Search over share of Te replaced by S for a set transverse speed of sound in CdTe (zinc blende)

We want the share of Te replaced by S that brings the transverse speed of sound of CdTe (zinc blende) to 1.72 km/s, give or take 0.02 km/s. Calculations with PBE, run in CP2K 2026.2, are used to find it. Worth bearing in mind that runs are limited to 0, 25, 50, 75 and 100 %.

Starting at 100 %, the result is 1.97 km/s.

Value too high on the first run, at the limit of the range. With only one side left to try, 50 % is the obvious next step. It returns 1.72 km/s.

That is within the tolerance of the target, so the search stops here after two runs.